This section follows a search for the pressure that gives Nb3CS2 (P-3m1) a mean nearest-neighbour distance of 2.3921 Å, within 0.0010 Å, the mean nearest-neighbour distance being calculated with PET-OMat-S in UPET 0.3.1. The calculations, however, can be carried out only at the settings 0, 3, 6, 9 and 12 GPa, and the answer must therefore be sought among these values.

Starting at 0 GPa, one obtains 2.4001 Å.
It is known that pressure usually brings the atoms closer together. With the current value too high, this fixes the side on which the search must continue, and the run with 6 GPa returned 2.3856 Å.
Taking the last two results as lying on a straight line gives an estimate of about 3.3 GPa for the target. The closest setting available is 3 GPa, where the calculation gives 2.3928 Å.
The result falls within the tolerance of the target, and the search is complete after three runs.